Here I try to find, out of 11 crystals of three elements, one whose effective hole mass is 0.68 mₑ within 0.07 mₑ. Each candidate is calculated separately with PW91 in GPAW. All structures come from an earlier relaxation with PBEsol. The minimum direct gap of each candidate is known from earlier calculations and is listed below.

| candidate | structure | minimum direct gap (eV) |
|---|---|---|
| ScNbO4 | P-4m2 | 2.21 |
| Mg3Ti2O7 | Cmc2_1 | 2.95 |
| GaIn3P4 | P-43m | 0.83 |
| CaCO3 | R-3c | 5.17 |
| CsMgCl3 | R-3m | 5.29 |
| Mg4TeS3 | P3m1 | 1.19 |
| Al2SbAs | C222 | 1.15 |
| ZnHgS2 | P3m1 | 0.45 |
| Al2AsP | R3m | 2.24 |
| Cd4SeS3 | P-43m | 0.92 |
| Na2FeO3 | Cmc2_1 | 0.39 |

Among crystals of three elements, those with a larger minimum direct gap have mostly shown a larger effective hole mass in earlier results. I relied on this when selecting candidates. My first calculation is for ZnHgS2 and gives 0.20 mₑ. Too low, so next comes Mg4TeS3 with a larger minimum direct gap of 1.19 eV, giving 0.43 mₑ. A straight line through the last two results puts the target at a minimum direct gap of about 1.99 eV. Of the remaining candidates, ScNbO4 comes nearest (2.21 eV), and it gives 1.28 mₑ. The search ends here with no match. Judging by what I have computed and by the rule I followed, the minimum direct gap should lie between 1.19 eV and 2.21 eV. Among the candidates I have not yet tried, none lies there. Of all the crystals I did compute, Mg4TeS3 came closest, with 0.43 mₑ.